We want the biaxial strain in the (0001) plane at which Ga2TeSe (R3m) has a volume per atom of 26.41 Å³, give or take 0.03 Å³, and find it with MACE-MPA-0+D3(BJ) in MACE. The set of possible runs is fixed: -1.5, -1, -0.5 and 0 %.

At -0.5 %, the first value obtained is 26.78 Å³.

The value so far is too high. Since stretching a crystal usually gives it more volume, the next run moves to -1.5 %, which gives 26.43 Å³. The result lies within the tolerance, which ends the search after two runs.